For SiC (wurtzite), the biaxial strain in the (0001) plane is sought at which the mean nearest-neighbour distance equals 1.9001 Å to within 0.0010 Å. The mean nearest-neighbour distance is calculated with PBEsol using ABINIT. The accessible settings are limited to 0, +1, +2 and +3 %, and the answer is therefore confined to these values.

Starting at +1 %, the calculation yielded 1.8978 Å.

It is known that stretching a crystal usually moves its atoms apart. As the present value is too low, the search moved to +2 %, which gave 1.9026 Å.

No available setting gives a result within the tolerance. The two settings on either side of the target of 1.9001 Å are +1 % and +2 %, and the closer of them is +1 %, which gave 1.8978 Å. Linear interpolation between their results indicates a setting of about +1.5 %.